Ga2O3 (Cc): adjusting pressure to reach a required volume per atom

At which pressure does the volume per atom of Ga2O3 (Cc) reach 11.93 Å³, within 0.10 Å³? This is answered by calculations with PBEsol in the unnamed code. The setting can take only the values -2, -1, 0, 0.3, 0.7, 1.5, 3, 5, 7.5 and 10 GPa, and each run uses one of these.

A first calculation at 0 GPa gives 13.35 Å³.

So far the value is too high. It is known that pressure lowers the volume per atom. The search therefore moves to 5 GPa, with the result 11.95 Å³. Since this value is within the tolerance, no further run is needed. In total, the search took two runs.